Using VASP with HSE06, runs at several settings were made to find the strain along [110] under uniaxial stress at which the minimum direct gap of AlSb (zinc blende) is 2.29 eV, within 0.01 eV. Before these calculations, the structures of the crystals had been relaxed with a different method, PBEsol. Only the settings -2.4, -1.6, -0.8 and 0 % were available for the runs.

At 0 %, the first calculation gives 2.38 eV.

Run one used an end setting and came out too high. That leaves settings on one side only. Next is −1.6 %, which gives 2.33 eV.

According to a straight line through the last two points, the target lies at about −2.88 %. The nearest setting that can be used is −2.4 %, which gives 2.29 eV.

Since this result lies within the tolerance, the search was complete after three runs.